Search over pressure for the change in volume per atom of Ba2NbBiO6 (P4/mmm)

At which pressure does the change in volume per atom of Ba2NbBiO6 (P4/mmm) reach -6.6 %, within 0.2 %? Calculations with r2SCAN in VASP answer this. The data set covers 2.5, 5, 7.5 and 10 GPa and no other settings.

At 5 GPa, the first run gives -3.5 %.

The result is above the target. A second run at 10 GPa shows the direction. It gives -6.6 %. The target is met within the tolerance. The search ends after two runs.